## The share of N replaced by P needed for a set volume per atom of Li3N (P6/mmm)

For Li3N (P6/mmm), find the share of N replaced by P that gives a volume per atom of 19.637 Å³, within 0.400 Å³. Method PBEsol, program VASP 6.6.1. Runs are possible only at 0, 33.3, 66.7 and 100 %.

First run at 0 %: 10.856 Å³. Too low at the first run, which used the outermost setting. The next run therefore uses 33.3 % and gives 13.479 Å³.

Right direction, not far enough. Next 100 %: 19.424 Å³. This is within tolerance, and the search ends after three runs.